Searching among crystals of space group Cmcm for a chosen effective electron mass

This section asks which of 8 crystals of space group Cmcm reaches an effective electron mass of 0.548 mₑ, to within 0.009 mₑ. Candidates are calculated one by one with GLLB-SC in GPAW 26.7.0. The structures were not relaxed at the level used here. They were relaxed beforehand with r2SCAN. For each candidate, the band gap is available from earlier calculations. The table that follows gives these values.

| candidate | band gap (eV) |
|---|---|
| SrTlI3 | 5.70 |
| CsCu2Cl3 | 4.63 |
| NaBr | 7.58 |
| InBr | 1.87 |
| CsCu2Br3 | 3.68 |
| AgBr | 1.01 |
| TlPbI3 | 3.66 |
| TlBr | 3.80 |

Within crystals of space group Cmcm, earlier results show a trend. Those whose band gap is larger mostly have an effective electron mass that is larger. This trend guides which candidate is taken next.

1. The first calculation is for CsCu2Cl3. It yields an effective electron mass of 0.498 mₑ.
2. Since the result is too low, SrTlI3 is chosen next for its larger band gap of 5.70 eV. It yields 0.552 mₑ.

With 0.552 mₑ, SrTlI3 lies within the tolerance. This took two runs.